Finding the biaxial strain in the (001) plane that gives NbVO4 (Cmmm) a target maximum atomic spin moment

This search asks at which biaxial strain in the (001) plane the maximum atomic spin moment of NbVO4 (Cmmm) reaches 1.07 μB, within 0.01 μB. PBEsol calculations in Quantum ESPRESSO 7.5 answer it. Runs exist only at the following settings: 0, +0.75, +1.5 and +2.25 %.

Starting at +2.25 %, the calculation gives 0.94 μB.

A value that is too low at the outermost setting leaves only one direction open. The search therefore tries +0.75 % next and obtains 1.04 μB.

A straight line through the last two runs reaches the target at about +0.30 %. The nearest available setting is 0 %, which gives 1.07 μB.

With this result inside the tolerance, the search is complete.